**Finding a target volume per atom within crystals that contain manganese**

Among 14 crystals that contain manganese, we look for a volume per atom of 10.9 Å³, allowing a tolerance of 0.6 Å³. The volume per atom is computed with PBE in the unnamed code, one candidate at a time.

The following table gives the mean atomic mass, which is known for all candidates.

<table>
<tr><th>candidate</th><th>structure</th><th>mean atomic mass (u)</th></tr>
<tr><td>MnAs</td><td>zinc blende</td><td>64.9</td></tr>
<tr><td>SrMn3</td><td>Cu3Au type</td><td>63.1</td></tr>
<tr><td>MnF2</td><td>rutile</td><td>31.0</td></tr>
<tr><td>Mn3GeN</td><td>Pm-3m</td><td>50.3</td></tr>
<tr><td>MnSiO</td><td>Immm</td><td>33.0</td></tr>
<tr><td>K2MnRu2</td><td>Ibam</td><td>67.1</td></tr>
<tr><td>Mn3Cr</td><td>Fm-3m</td><td>54.2</td></tr>
<tr><td>MnSi3</td><td>Cu3Au type</td><td>34.8</td></tr>
<tr><td>MnSb</td><td>rock salt</td><td>88.3</td></tr>
<tr><td>CsMn2</td><td>P6/mmm</td><td>80.9</td></tr>
<tr><td>TaMn2N3</td><td>P6/mmm</td><td>55.5</td></tr>
<tr><td>MnSn3</td><td>Fm-3m</td><td>102.8</td></tr>
<tr><td>Mn3Ag</td><td>Fm-3m</td><td>68.2</td></tr>
<tr><td>MnIn3</td><td>Im-3m</td><td>99.8</td></tr>
</table>

Earlier results for crystals that contain manganese show a tendency for the volume per atom to be larger when the mean atomic mass is higher. This is used to guide the selection.

Starting with TaMn2N3, we obtain a volume per atom of 13.0 Å³. Because this is too high, the search moves to Mn3GeN, a crystal with a lower mean atomic mass of 50.3 u. Its result is 10.7 Å³. This crystal matches the target of 10.9 Å³ within the tolerance and is the one that was looked for.